Finding the share of Hf replaced by V that gives HfC (rock salt) a chosen product of resistivity and mean free path

This section looks for the share of Hf replaced by V at which the product of resistivity and mean free path of HfC (rock salt) comes to 10.79 ×10⁻¹⁶ Ω m² (to within 1.00 ×10⁻¹⁶ Ω m²). The calculations use PBEsol in GPAW 26.7.0. Calculations can be run only at the following settings: 0, 33.3, 66.7 and 100 %.

Starting at 100 %, we obtain 6.34 ×10⁻¹⁶ Ω m². With the first run already at an end of the range and its value too low, there was just one direction left to go. Moving that way to 33.3 % gave 12.86 ×10⁻¹⁶ Ω m². From the last two runs, a linear estimate places the target near 54 %. The run at 66.7 %, the nearest available, yields 10.29 ×10⁻¹⁶ Ω m². The result falls within the tolerance, so no further runs are needed. In all, three runs were made.